# Finding the pressure that gives W2Mo3 (R-3m) a chosen volume per atom

We look for the pressure that brings the volume per atom of W2Mo3 (R-3m) to 16.14 Å³ within 0.03 Å³, using rSCAN in VASP. Only 0, 2.5, 5 and 10 GPa are available as settings for the runs.

We start at 10 GPa and obtain 15.63 Å³.
The current result is too low. We use the fact that pressure lowers the volume per atom and choose 2.5 GPa as the next setting. This run gives 16.05 Å³.
Through the last two results, a straight line hits the target near 0.9 GPa. At 0 GPa, the nearest setting we can use, we get 16.20 Å³.
We find no setting that satisfies the tolerance. The target 16.14 Å³ falls between the results of the adjacent settings 0 GPa and 2.5 GPa. The nearer one is 0 GPa, at 16.20 Å³, and a straight line through both results crosses the target at about 1.0 GPa.